The search determines the biaxial strain in the (001) plane at which the density of TaWCN (Pmm2) reaches 15.889 g/cm³ to within 0.040 g/cm³, using PBEsol calculations in VASP 6.6.1. Results are available solely for -2, -1, 0, +1 and +2 %.

The first run, at 0 %, gives 15.444 g/cm³. The result is too low, and because stretching a crystal usually lowers its density, the correction points toward −2 %. The run there gives 15.888 g/cm³. The result matches the target of 15.889 g/cm³ within the tolerance, so the search ends after two runs.